We search 14 crystals of space group P-42m for a band gap of 3.84 eV, within 0.10 eV. One candidate is calculated at a time, with PBE in Quantum ESPRESSO.

For each candidate, the formation energy is known from earlier calculations. The table shows these values.

| candidate | formation energy (eV/atom) |
|---|---|
| Hf2TiVO8 | -3.06 |
| Ga4SbAs2P | -0.28 |
| ScGa6InN8 | -0.49 |
| YGa6InN8 | -0.43 |
| Hf2TiGeO8 | -2.90 |
| Cu2AuAsSe4 | -0.06 |
| MgZn2GeO4 | -1.50 |
| Zn2CdHgSe4 | -0.54 |
| Zn2CdHgTe4 | -0.37 |
| YAl2InN4 | -0.89 |
| Zn2CdHgS4 | -0.58 |
| Zr2HfSnO8 | -2.95 |
| SrCdGeTe4 | -0.61 |
| Al5Ga2InN8 | -0.93 |

The choice follows a trend seen in earlier results for crystals of space group P-42m. When the formation energy is higher, the band gap is mostly smaller.

First candidate: Al5Ga2InN8. Result: 2.36 eV. Too low. We pick a candidate with a lower formation energy, Zr2HfSnO8 (-2.95 eV/atom). The result is 3.83 eV. This crystal is the match. The search took two runs.